### Biaxial strain in the (11-20) plane as a handle on the mean nearest-neighbour distance of CoCuSn2 (P-3m1)

So, for CoCuSn2 (P-3m1), we're looking for the biaxial strain in the (11-20) plane where the mean nearest-neighbour distance comes out at 2.543 Å, within 0.001 Å. Each run is a PBEsol calculation in SIESTA. Before guessing, remember that the setting can only be -1.5, -1, -0.5 and 0 %, because those are the runs we are able to do.

Our first run is at -1 %, and it returns 2.535 Å. So far the result is too low. We know that stretching a crystal usually moves its atoms apart. That points us to -0.5 %, which comes out at 2.543 Å. That is within the tolerance, so we stop.